At which biaxial strain in the (001) plane does the Fermi velocity of NiRu3 (Pmm2) reach 3.525 ×10⁵ m/s, within 0.002 ×10⁵ m/s? We answer this with rev-vdW-DF2 calculations in CP2K 2026.2. Keep in mind that runs are possible only at -1.5, -0.75, 0, +0.75 and +1.5 %.

The first run, at 0 %, gives 3.495 ×10⁵ m/s. The value is below the target, but one run does not show the direction. So we try +1.5 %, which gives 3.526 ×10⁵ m/s. With this, we are within the tolerance of the target, and no further runs are needed.